Strain along [0001] under uniaxial stress as a handle on the transverse strain of FeRuBi2O6 (R3)

Here's the question: at which strain along [0001] under uniaxial stress does the transverse strain of FeRuBi2O6 (R3) reach -0.18 %, to within 0.04 %? We answer it with r2SCAN calculations in VASP. Our options for the calculation are -1.6, -0.8, +0.8 and +1.6 %. Any answer has to be one of these.

We start at +1.6 % and get -0.38 %. We are too low at this point. The physics helps here: a crystal that is stretched in one direction usually shrinks across it. So we move to -0.8 %, and that gives 0.17 %.

A straight line through the last two runs hits the target at about +0.73 %. The nearest available setting is +0.8 %, and there we get -0.18 %. That is within the tolerance, so we stop.

Here are all the runs from above, listed in the order they were done.

| strain (%) | transverse strain (%) |
|---|---|
| 1.6 | -0.38 |
| -0.8 | 0.17 |
| 0.8 | -0.18 |